We search 12 crystals of space group P4/mmm for one with a maximum zone-centre phonon frequency without LO shift of 149 cm⁻¹, within 20 cm⁻¹, and calculate each candidate in turn with MACE-MPA-0 in MACE 0.3.16. We start from the mean atomic mass, already known for all candidates:

\begin{tabular}{lr}
\hline
candidate & mean atomic mass (u) \\
\hline
Sr2NbSnO6 & 48.29 \\
Ta2NbRu3 & 126.34 \\
LiZr2BiO6 & 49.44 \\
NbTeF2 & 64.63 \\
V3Zn8Pt & 72.58 \\
MgAl2PbO6 & 38.15 \\
Co2AgMo & 80.42 \\
BaZrAl2O6 & 37.85 \\
Ti5Cu3 & 53.75 \\
NbVMo2 & 83.94 \\
InTlBi2 & 184.29 \\
Co5Si3Ge2 & 52.42 \\
\hline
\end{tabular}

For crystals of space group P4/mmm, earlier results link a higher mean atomic mass to a lower maximum zone-centre phonon frequency without LO shift in most cases, and we pick candidates accordingly.

1. The first candidate is LiZr2BiO6, and its maximum zone-centre phonon frequency without LO shift comes out as 774 cm⁻¹.
2. Since the value is too high, we try Ta2NbRu3, which has a higher mean atomic mass (126.34 u). It gives 161 cm⁻¹.

This crystal matches the target of 149 cm⁻¹, and the search ends.